Runs with PBEsol in GPAW search for the biaxial strain in the (001) plane that brings the volume per atom of Pd4Se (P-42_1c) to 15.36 Å³, within 0.01 Å³. The available settings are -1, -0.5, 0, +0.5 and +1 %, and nothing in between can be run.

The first run, at 0 %, gives 15.40 Å³. So far the result is too high, and stretching a crystal usually gives it more volume. That points to -1 %, which gives 15.33 Å³. Drawing a straight line through the last two results puts the target at about -0.57 %. The run at -0.5 %, the nearest setting, gives 15.36 Å³. That is within the tolerance of the target, so the search ends.

The table gives every run, in order of execution.

| strain (%) | volume per atom (Å³) |
|---|---|
| 0 | 15.40 |
| -1 | 15.33 |
| -0.5 | 15.36 |